### Selecting among crystals of space group P3m1 by Fermi velocity

Using PBE in VASP 6.6.1, we calculate the Fermi velocity of 10 crystals of space group P3m1 one by one until we find a value within 0.1 ×10⁵ m/s of 2.4 ×10⁵ m/s. The table below lists the mean nearest-neighbour distance of each candidate, taken from earlier calculations.

```json
[
  {"candidate": "GaAuTe2", "mean nearest-neighbour distance (Å)": 2.7048},
  {"candidate": "CuAgPtIr", "mean nearest-neighbour distance (Å)": 2.7156},
  {"candidate": "CoNiPI", "mean nearest-neighbour distance (Å)": 2.2366},
  {"candidate": "AlCuIr", "mean nearest-neighbour distance (Å)": 2.5616},
  {"candidate": "TiZnSbN", "mean nearest-neighbour distance (Å)": 2.1044},
  {"candidate": "AlFePN", "mean nearest-neighbour distance (Å)": 2.0202},
  {"candidate": "InCuAg2", "mean nearest-neighbour distance (Å)": 2.7977},
  {"candidate": "SiGeSn2", "mean nearest-neighbour distance (Å)": 2.6140},
  {"candidate": "HfSiSnC", "mean nearest-neighbour distance (Å)": 2.1396},
  {"candidate": "ZrWSi", "mean nearest-neighbour distance (Å)": 2.5586}
]
```

We rely on a trend seen earlier for crystals of space group P3m1: where the mean nearest-neighbour distance is larger, the Fermi velocity is mostly higher as well. This helps decide which candidate comes next.

1. Starting with AlCuIr, we obtain 5.7 ×10⁵ m/s.
2. To bring the value down toward the target, we try a smaller mean nearest-neighbour distance. HfSiSnC, at 2.1396 Å, gives 2.8 ×10⁵ m/s.
3. According to a straight line through the two most recent results, the target corresponds to a mean nearest-neighbour distance of about 2.0814 Å. The candidate closest to this value is TiZnSbN, with 2.1044 Å, and it produces 2.4 ×10⁵ m/s.

That meets the requirement, and this crystal is the one the search was after. The search took three runs.